Locating a target minimum direct gap among crystals that contain chlorine

Among 15 crystals that contain chlorine, one with a minimum direct gap of 2.36 eV to within 0.20 eV is sought. Each candidate in turn is calculated with LDA in Quantum ESPRESSO. Previous calculations provide the formation energy for all candidates.

```
candidate	structure	formation energy (eV/atom)
LiICl2	R-3m	-0.98
LiAgCl2	I4_1/amd	-1.25
Rb4Ca3CdCl12	Im-3m	-2.24
CsPbCl3	Pnma	-1.69
CsLiPb2Cl6	P4/mmm	-1.42
YClO	P4/nmm	-3.47
Cs2TeCl6	Fm-3m	-1.53
Ba2SbCl	R-3m	-1.71
Cs5SeCl3	P-62m	-1.58
RbKCl2	P4/mmm	-2.12
Ba2NCl	R-3m	-1.59
RbLiPb2Cl6	P4/mmm	-1.38
Na6Cr2BrClO8	P4mm	-2.08
Li6MgCl8	Fm-3m	-2.05
CuSbCl4	P2/m	-0.82
```

Among crystals that contain chlorine, a higher formation energy has mostly gone together with a smaller minimum direct gap in earlier results, and the choice of candidates follows this trend.

The first candidate is Li6MgCl8, whose minimum direct gap comes out as 6.05 eV.

This is too high, so a crystal with a higher formation energy comes next: CuSbCl4, with a formation energy of -0.82 eV/atom. It gives 1.06 eV.

By a linear estimate, a formation energy of about -1.14 eV/atom should meet the target. Among the remaining crystals, LiAgCl2 lies nearest with -1.25 eV/atom. Its result is 3.20 eV.

The last two results, joined by a straight line, point to a formation energy of about -1.08 eV/atom. The next candidate is LiICl2, whose formation energy of -0.98 eV/atom comes closest, and it gives 1.90 eV.

After four runs, the search closes without a crystal of the required kind. The rule applied throughout, together with the values obtained, points to a formation energy between -1.25 eV/atom and -0.98 eV/atom, yet no remaining candidate lies in that range. Of the computed crystals, LiICl2 comes nearest, with 1.90 eV.